## Volume per atom of Zn2TeS (P3m1) as a function of biaxial strain in the (0001) plane

Runs with PBE in GPAW are used to find the biaxial strain in the (0001) plane at which Zn2TeS (P3m1) reaches a volume per atom of 25.662 Å³. A deviation of up to 0.050 Å³ is accepted. We can run at 0, +1, +2 and +3 %. No other settings are possible.

A run at 0 % comes first. It gives 24.587 Å³. The value so far is too low. We know that stretching a crystal usually gives it more volume. This points to +2 % as the next setting. It gives 25.310 Å³. A straight line through the last two runs reaches the target at about +3.0 %. The nearest available setting is +3 %. It gives 25.675 Å³. This is within the tolerance of the target, 25.662 Å³. The search ends here, after three runs.

Here are the runs described above, listed in the order made.

```
strain (%)  volume per atom (Å³)
0                         24.587
2                         25.310
3                         25.675
```